The isotropic strain giving a volume per atom of 32.73 Å³ ± 0.20 Å³ for Sn (diamond) is sought. Runs are made with r2SCAN in the unnamed code. Calculations can be carried out at -3, -2.5, -2, -1.5, -1, -0.5 and 0 % and at no other settings.

The search begins at 0 %, which gives 35.39 Å³. Result so far: too high. It is known that a stretched lattice has more volume per atom. Accordingly, −1 % was run next and gave 34.34 Å³. The last two runs, joined by a straight line, put the target near −2.53 %. At −2.5 %, the nearest available setting, 32.80 Å³ is obtained. This meets the target of 32.73 Å³ within the tolerance. No further runs were made.